**Searching crystals of space group Cmcm for a given volume per atom**

The workflow calculates the volume per atom of 13 crystals of space group Cmcm, one at a time. It stops when a result lies within 0.40 Å³ of 19.51 Å³. The calculations use PBE+U in VASP.

Each candidate's mean atomic mass is available before the search starts. The values are as follows.

```
candidate	mean atomic mass (u)
EuRh2Sn4	119
InFeF5	38
RbCoSnF7	40
MnReO3F2	47
CaVAgO4	38
TiCo2O5	31
Sr2Gd2Pd5P5	84
KLi2FeO3	22
Eu3Al4Pt4	122
SrMn2Ru2O9	39
Li2Gd2Si3	59
Rb2VF5	40
GdGa4Co	83
```

For crystals of space group Cmcm, earlier results show a trend. Where the mean atomic mass is higher, the volume per atom is mostly larger. The choice of candidates follows this trend.

The search starts with InFeF5. The result is 15.68 Å³. The result lies below the target. The search moves to a higher mean atomic mass. The next candidate is Li2Gd2Si3, with 59 u. It yields 18.85 Å³. Since the value is too low, the next crystal needs a higher mean atomic mass. GdGa4Co has a mean atomic mass of 83 u. Its calculated value is 17.48 Å³. The rule of thumb fails for GdGa4Co, whose result moved away from the target. This shows that the mean atomic mass does not explain everything. The search proceeds. Since the value is too low, the next crystal needs a higher mean atomic mass. Sr2Gd2Pd5P5 has a mean atomic mass of 84 u. Its calculated value is 19.54 Å³. This value, 19.54 Å³ for Sr2Gd2Pd5P5, lies within the tolerance. The search is complete after four runs.